Which of 10 crystals that contain lead has a minimum direct gap of 1.97 eV, within 0.10 eV? To find out, the minimum direct gap is calculated with TASK in GPAW 26.7.0, one candidate at a time. The structures themselves come from an earlier relaxation with rev-vdW-DF2.

What is known in advance is the mean atomic mass of each candidate, given in the following table.

```
candidate  structure  mean atomic mass (u)
MgPbSe2         P3m1                 97.36
PbSnS2            Cm                 97.51
PbSnS2          R-3m                 97.51
Pb2SeS        P4/nmm                131.36
SnPbO2          P4mm                 89.48
SnPbTeSe      Pmn2_1                133.12
ZnPbNCl         P3m1                 80.51
Pb8Se7S         Amm2                140.15
Pb4TeSeS2       Pmm2                137.44
ZnPbSe2         P3m1                107.63
```

Among crystals that contain lead, a higher mean atomic mass has mostly gone with a smaller minimum direct gap in earlier results, and the search uses this to pick candidates.

The first candidate is SnPbO2, with a minimum direct gap of 3.04 eV. The result is too high. Aiming lower, we pick a candidate with a higher mean atomic mass, namely Pb2SeS with 131.36 u, and obtain 1.31 eV. That is too low, so the next candidate should have a lower mean atomic mass: ZnPbSe2, at 107.63 u. It gives 2.12 eV. With a target of 1.97 eV, the search comes up empty. Judging by the results and the rule that shaped the search, a suitable crystal would need a mean atomic mass between 107.63 u and 131.36 u. Among the candidates not yet tried, none lies in that band. The nearest result remains that of ZnPbSe2, at 2.12 eV.